I looked for a crystal with a Fermi velocity of 4.9 ×10⁵ m/s, within 0.1 ×10⁵ m/s, among 8 crystals that contain rhodium, working through them one at a time with RPBE in SIESTA.

Each candidate's mean nearest-neighbour distance was already available from earlier calculations, and the table below lists them.

| candidate | structure | mean nearest-neighbour distance (Å) |
|---|---|---|
| TaAl2Rh | P4/mmm | 2.789 |
| TaCo2Rh | P4/mmm | 2.651 |
| TaRhRu2 | P4/mmm | 2.761 |
| Co3Rh | Cmmm | 2.581 |
| PtRh | R-3m | 2.775 |
| Al2CoRh | P4/mmm | 2.557 |
| RhRu | R-3m | 2.709 |
| RhW | P4/mmm | 2.768 |

In earlier results for crystals that contain rhodium, the ones with a larger mean nearest-neighbour distance mostly have a higher Fermi velocity too, so I picked candidates with that in mind.

The search began with PtRh, at 3.9 ×10⁵ m/s.

To bring the value up, the next candidate needed a larger mean nearest-neighbour distance, so I took TaAl2Rh (2.789 Å), which gave 4.9 ×10⁵ m/s.

That makes this crystal the one being looked for, and the search stops here.